The aim was to find which of 8 aluminium-doped crystals that contain sulfur had a substitution energy of -0.52 eV, within 0.06 eV. The substitution energy was calculated for one candidate at a time with r2SCAN+D3(BJ) in the unnamed plane-wave code.

Each candidate's distance to the site's neighbours, known from previous calculations, is shown in the table below.

| candidate | crystal structure | defect | mean distance to neighbours (Å) |
|---|---|---|---|
| GaS | P6_3/mmc | Al-doped, cell of 32 atoms | 2.34 |
| Sb2AsS2 | C2/m | Al-doped, cell of 30 atoms | 2.51 |
| Cd4Te3S | Pmm2 | Al-doped, cell of 32 atoms | 2.64 |
| Hf2SnSe3S3 | P3m1 | Al-doped, cell of 36 atoms | 2.47 |
| SiS2 | Ibam | Al-doped, cell of 48 atoms | 2.24 |
| Nb2PdSe2S4 | C2/m | Al-doped, cell of 45 atoms | 2.37 |
| WMoTe2S2 | Cm | Al-doped, cell of 36 atoms | 2.65 |
| Ga2S3 | P6_1 | Al-doped, cell of 30 atoms | 2.26 |

For aluminium-doped crystals that contain sulfur, a larger distance to the site's neighbours had mostly gone with a higher substitution energy in earlier results, and this was used to decide which candidate to try.

First, Al-doped Cd4Te3S was calculated: 0.84 eV.

Being too high, the result pointed to a smaller distance to the site's neighbours. Al-doped Hf2SnSe3S3 (2.47 Å) was calculated next and gave -0.56 eV.

This was the crystal that was sought, and the search stopped after two runs.